We ask at which biaxial strain in the (0001) plane the strain normal to the plane of Ru (hcp) reaches -0.88 %, within 0.09 %. PBEsol calculations in Quantum ESPRESSO answer this. Calculations are available only at -1.6, -0.8, +0.8 and +1.6 %.

At +0.8 %, the result is -0.46 %.
The value so far is too high. Since a crystal that is stretched in a plane usually gets thinner across it, the next run uses +1.6 %. It gives -0.92 %.
This value is close enough to -0.88 %. The search is complete after two runs.